Target: a uniaxial stress of 2.69 GPa for ZnBeS2 (P3m1), within 0.30 GPa. Setting to vary: strain along [0001] under uniaxial stress. Each value is calculated with rSCAN in GPAW. The setting is limited to a fixed set. It can take -2, -1, +1 and +2 %, and nothing in between.

First run: −2 %. Result: −3.65 GPa. The value so far is too low. Since more stretching needs more tensile stress, the next setting is +1 %. It gives 1.77 GPa. The last step went the right way, but not far enough. So we go further, to +2 %. This gives 3.49 GPa. The neighbours +1 % and +2 % enclose the target of 2.69 GPa. Still, neither result is within the tolerance. The best available setting is +2 %, with 3.49 GPa. A linear estimate places the target at roughly +1.5 %.